# Tuning the static permittivity of PbTiO3 (P4mm) by strain along [100] under uniaxial stress

At which strain along [100] under uniaxial stress does the static permittivity of PbTiO3 (P4mm) reach 31.92, within 0.30? Calculations with PBE in VASP answer the question. Calculations are available only at -1.2, 0, +1.2 and +2.4 %.

The first run, at +2.4 %, gives 38.06. At the first setting, which lies at the edge of the range, the value was too high. The search continues on the only side left, with 0 %, and the result is 32.91. Going further in the same direction, the next run is at −1.2 %, which gives 32.00. The result is within the tolerance, and with that the search is complete after three runs.